Task: among 8 crystals of space group P2_1 that contain oxygen, find one with a minimum direct gap of 1.2 eV, within 0.1 eV. Method: PBEsol. Program: GPAW 26.7.0. One candidate per run. Before these calculations, the structures had been relaxed with r2SCAN.

The candidates, with their known mean atomic mass:

```
candidate  mean atomic mass (u)
SiGeAs2O                     53
WMoO6                        47
SiGeO4                       27
ZrGeO4                       38
ZrTiO4                       34
ZrHfO4                       56
SiGeP2O                      36
SiGeN2O                      29
```

For crystals of space group P2_1 that contain oxygen, earlier results link mean atomic mass and minimum direct gap. A higher mean atomic mass mostly comes with a smaller minimum direct gap. The choice below follows this. The first candidate, SiGeN2O, gives 3.9 eV. This is too high. The next choice is WMoO6, whose mean atomic mass is higher, at 47 u. It gives 1.2 eV. This crystal meets the target. The search is complete.